Target: a maximum atomic spin moment of 1.8 μB, within 0.1 μB. The candidates are 15 crystals that contain silver. Their maximum atomic spin moment is calculated one by one with PBE in GPAW.

For each candidate, the density of states near the Fermi level is known from previous calculations. The table collects these values.

```
candidate      structure  DOS within 0.2 eV of the Fermi level (states/eV per atom)
TiTaAg2           P4/mmm                                                       0.93
AlCoAg              P3m1                                                       0.75
Mn2NiAg           P4/mmm                                                       0.65
Co2Ag          CdI2 type                                                       0.67
Ni5Ag2              C2/m                                                       1.40
NiAg                R-3m                                                       1.05
TiAg3         Cu3Au type                                                       1.39
AlCo2Ag          Heusler                                                       1.36
Nb2Co3Ag            R-3m                                                       1.52
MnInNiAg            P4mm                                                       0.69
MnAgSi      half-Heusler                                                       0.24
MnAlNiAg            P4mm                                                       0.54
FeAg3              Fm-3m                                                       0.79
Co2CuAg             P3m1                                                       0.57
Mn2GaAg4Sn          R-3m                                                       0.34
```

Earlier results cover crystals that contain silver. In them, a smaller maximum atomic spin moment usually accompanies a higher density of states near the Fermi level. That trend guides which candidate comes next.

A first calculation for NiAg gives 0.3 μB.

The value falls short. A lower density of states near the Fermi level should help. Co2CuAg has 0.57 states/eV per atom and gives 1.8 μB.

This is the crystal sought. The search is complete.